At which pressure does the volume per atom of HfSn3S8 (P-4m2) come to 20.711 Å³, within 0.090 Å³? Calculations with PBE+D3(BJ) in the unnamed code are used to answer this. Runs are possible at 0, 1.5, 3, 4.5 and 6 GPa only, so the answer has to be one of these settings.

At 1.5 GPa, the first run yields 21.529 Å³. With the value too high, the choice of the next setting follows from the fact that pressure lowers the volume per atom. It is 3 GPa, with a result of 21.067 Å³. The last two runs, joined by a straight line, point to about 4.2 GPa. The run is made at 4.5 GPa, the nearest available setting, with a result of 20.670 Å³. Here the target of 20.711 Å³ is met within the tolerance, after three runs in total.